## Finding the pressure that gives Zr2HfO6 (I4/mmm) the wanted change in volume per atom

Which pressure gives Zr2HfO6 (I4/mmm) a change in volume per atom of -1.293 %, within 0.090 %? Calculations with PET-OMat-S in UPET 0.3.1 settle this. Only 1.5, 3, 4.5 and 6 GPa are available as settings for the runs.

Our first run uses 4.5 GPa and returns -1.833 %. Since the value is too low and one point gives no direction, we add a run at 6 GPa, which yields -2.396 %. A straight line through the last two runs reaches the target at about 3.1 GPa. The nearest available setting is 3 GPa, which gives -1.247 %. That is close enough to the target of -1.293 %, and the search ends.